Target: a band gap of 0.459 eV, within 0.070 eV. Candidates: 15 crystals that contain selenium. Each is calculated in turn with PBE, using GPAW with local orbitals. Structures had been relaxed with r2SCAN before these calculations.

Each candidate's mean atomic mass, known in advance, is given below.

| candidate | structure | mean atomic mass (u) |
|---|---|---|
| GeBi2Te2Se2 | I-4m2 | 129.10 |
| MgCdSn8Se10 | P3m1 | 93.81 |
| Cd3Pb3SeS5 | P3m1 | 99.84 |
| HgPt2Se3 | P-3m1 | 137.94 |
| MgZn2Se3 | Imm2 | 65.33 |
| CuSbSe2 | Pnma | 85.81 |
| Mg2ZnCdSe2S2 | Cm | 56.06 |
| Mg4TeSe3 | P-43m | 57.72 |
| Zn4TeSe3 | P-43m | 78.25 |
| MgCdHg8Se10 | P3m1 | 126.56 |
| SnPb3Se4 | P4/mmm | 132.02 |
| Cd3Hg3SeS5 | P3m1 | 98.19 |
| ZnCd2TeSe2 | P3m1 | 95.96 |
| GeSb2Te2Se2 | I-4m2 | 104.18 |
| Mg3Cd3SeS5 | P3m1 | 54.12 |

Guide: among crystals that contain selenium, earlier results link a higher mean atomic mass with a smaller band gap in most cases. SnPb3Se4 is calculated first and gives 0.000 eV. The value falls short of the target, so the choice moves to a lower mean atomic mass. GeSb2Te2Se2 (104.18 u) gives 0.000 eV. The result is below the target. A lower mean atomic mass is needed, so CuSbSe2 (85.81 u) comes next and gives 0.505 eV. This crystal meets the target 0.459 eV, and the search ends.